This memo sets out a search for the pressure giving CaSn2PbO6 (P4/mmm) a minimum direct gap of 2.9 eV within 0.1 eV, using PBEsol calculations in Quantum ESPRESSO. The settings that can be calculated are 0, 5, 10, 15 and 20 GPa. Values in between cannot be run.

A first calculation at 0 GPa yields 2.5 eV.

Because the first setting was at the edge of the range and its value was too low, the remaining settings all lie in one direction. 5 GPa follows and returns 2.9 eV.

The value falls within tolerance, which concludes the search after two runs.